The aim is to find, among 11 crystals of four elements, one with a minimum direct gap of 1.556 eV to within 0.200 eV. Candidates are calculated one after another using HSE06@PBE in GPAW 26.7.0. The calculations start from structures previously relaxed with PBE.

The table below gives the mean atomic mass of each candidate, which is available in advance.

| candidate | mean atomic mass (u) |
|---|---|
| CaZnCdS3 (P3m1) | 52.34 |
| Si2GeSnO8 (P1) | 31.29 |
| Mg2CdHgTe4 (Cm) | 109.00 |
| Cs2Pb2I3Cl3 (Pmm2) | 116.73 |
| SrHfAl6O12 (C2) | 31.00 |
| RbLiSO4 (P6_3) | 26.92 |
| Al2Ga2AsP3 (Amm2) | 45.16 |
| Li2ZnSnS4 (I-42m) | 40.78 |
| AlGa3As3P (Amm2) | 61.49 |
| Y2ZrZnO6 (P2_1/c) | 43.04 |
| Ba2WMoO8 (I-4) | 56.87 |

Earlier results for crystals of four elements show that those with a higher mean atomic mass mostly have a smaller minimum direct gap, and this guides the choice. As a starting point, Si2GeSnO8 is calculated, giving a minimum direct gap of 4.897 eV. A higher mean atomic mass is needed after this high result, and AlGa3As3P, at 61.49 u, is calculated next, giving 1.435 eV. With this value inside the tolerance, the search is complete after two runs.